Searching crystals of space group C2/m that contain nitrogen for a target shear modulus

Out of 17 crystals of space group C2/m that contain nitrogen, we look for one with a shear modulus of 78.4 GPa, within 3.0 GPa, and compute the shear modulus one candidate at a time with SevenNet-l3i5 in SevenNet. From earlier calculations we already have the formation energy of each candidate, and we put them in a table.

| candidate | formation energy (eV/atom) |
|---|---|
| Ta2Nb2CrN5 | -0.81 |
| Ti2TaNb2N5 | -1.28 |
| Y6AlN7 | -1.52 |
| Y6AlGaN8 | -1.34 |
| Zr2HfN3 | -1.75 |
| Sc5InN6 | -1.57 |
| HfMo4N5 | -0.56 |
| Sc2Al2InN5 | -1.10 |
| ZrTi6N7 | -1.74 |
| Sc5Ga2N7 | -1.40 |
| Sc2AlGaInN5 | -0.91 |
| Sc5In2N7 | -1.30 |
| Ga3AlN4 | -0.30 |
| HfTi4N5 | -1.77 |
| Ta2Nb3N5 | -0.93 |
| Y6ScAlN8 | -1.58 |
| Sc5Al2N7 | -1.68 |

We lean on a trend from earlier results. In crystals of space group C2/m that contain nitrogen, the ones with a higher formation energy mostly show a lower shear modulus, and that tells us where to look.

1. Our first calculation, for Sc5In2N7, gives a shear modulus of 109.8 GPa.
2. That lands too high. We choose Ta2Nb2CrN5, which has a higher formation energy of -0.81 eV/atom, and get 62.1 GPa.
3. Fitting a straight line to the last two results, we land at a formation energy of roughly -0.98 eV/atom. Among those left, Ta2Nb3N5 is closest with -0.93 eV/atom, and it gives 79.2 GPa.

That is the one we want, so we stop the search after three runs.